This section records a search for the pressure at which the mean nearest-neighbour distance of TaNbSi2 (R-3m) equals 2.4679 Å to within 0.0040 Å. All runs used PBEsol in VASP 6.6.1. My runs can be set up at 0, 5, 10 and 20 GPa and nowhere else.

A first calculation at 5 GPa gives 2.5261 Å.

The current value is too high. From physics, pressure usually brings the atoms closer together. The next setting is therefore 20 GPa, and there the value is 2.4662 Å. With this result the search is finished, after two runs in total.